## Target mean nearest-neighbour distance of K4Ag2BiAs (Amm2) and the corresponding biaxial strain in the (001) plane

The aim is to establish, by PBEsol calculations in CP2K, the biaxial strain in the (001) plane at which the mean nearest-neighbour distance of K4Ag2BiAs (Amm2) equals 3.0544 Å to within 0.0020 Å. Calculations can only be run at the following settings: -1.5, 0, +1.5 and +3 %.

Starting at 0 %, the value obtained is 3.0358 Å. With the current result too low, the search moves to +1.5 %, because stretching a crystal usually moves its atoms apart. The new value is 3.0499 Å. The change was in the right direction but insufficient, so we went on to +3 %, which gives 3.0545 Å. This is within tolerance of the target, so the search ends after three runs.